Our question is at what share of Te replaced by As the lattice parameter c of CdPbTeS (R3m) reaches 21.2474 Å, allowing a tolerance of 0.0100 Å. To answer it, we run calculations with MACE-MPA-0 in MACE 0.3.16. Only 0, 7.69, 14.29 and 25 % are available as settings for the runs, and any answer must be chosen from among them.

A first run at 25 % gives us 21.1475 Å. Since the first run sat at the edge of the available settings and its value was too low, all remaining candidates lie on one side. Of these, 7.69 % comes next, and it gives 21.2911 Å. From a linear estimate based on the latest two runs, the target should be reached at about 13.0 %. We choose 14.29 % as the nearest setting and obtain 21.2487 Å. That result is close enough to the target, 21.2474 Å, and the search ends after three runs.